The aim was to find the share of Li replaced by Na that brings the volume per atom of LiH (rock salt) to 13.96 Å³, within 0.30 Å³. I calculated it with PBEsol in the unnamed code. The answer has to come from runs at 0, 25, 50, 75 and 100 %, as I cannot run at any other setting.

My first run was at 75 %, and the result is 12.47 Å³.

Since the result is too low and one run cannot show the direction, I ran a second calculation at 25 %. The result is 9.60 Å³.

That moved away from the target, so the next run was on the other side, at 100 %. The result is 13.75 Å³.

That result lies close enough to the target of 13.96 Å³, and the search stops after three runs.

The following table repeats each run described above, in the sequence in which it was made.

```
share replaced (%)  volume per atom (Å³)
75                                 12.47
25                                  9.60
100                                13.75
```